Using UPET 0.3.1 with PET-OMat-S, we calculate the surface energy of 11 films that contain tin, one at a time, until one reaches 1.7 J/m² within 0.1 J/m². From earlier calculations, the candidates have the following values of mean nearest-neighbour distance.

| candidate | crystal structure | film | mean nearest-neighbour distance (Å) |
|---|---|---|---|
| SnGeSiC(11-20) | P3m1 | 3.7 Å | 2.0084 |
| Na2LiSn(10-10) | P6_3/mmc | 13.0 Å | 2.9688 |
| Cu2AgSn(100) | Ama2 | 4.4 Å | 2.6383 |
| Ag3Sn(100) | Pmmn | 12.2 Å | 2.9726 |
| Sn3N4(0001) | P6_3/m | 3.4 Å | 2.0390 |
| SiSnC2(11-20) | P6_3mc | 8.4 Å | 1.9180 |
| Zn2Ni3Sn2(001) | C2/m | 9.4 Å | 2.4746 |
| MnNi2Sn(110) | Heusler | 8.4 Å | 2.5371 |
| CuAuSnBi(11-20) | P3m1 | 8.9 Å | 2.6848 |
| Mg2Cu2SnSb(100) | Pmn2_1 | 6.5 Å | 2.6242 |
| MgSnAs2(11-20) | R3m | 4.3 Å | 2.5616 |

Among films that contain tin, a larger mean nearest-neighbour distance has mostly gone with a lower surface energy in earlier results. We use this to pick candidates. Starting with Ag3Sn(100), we obtain a surface energy of 0.5 J/m². The value is too low, and SiSnC2(11-20), having a smaller mean nearest-neighbour distance of 1.9180 Å, is therefore examined. It gives 1.7 J/m². This is the crystal we were after, which completes the search.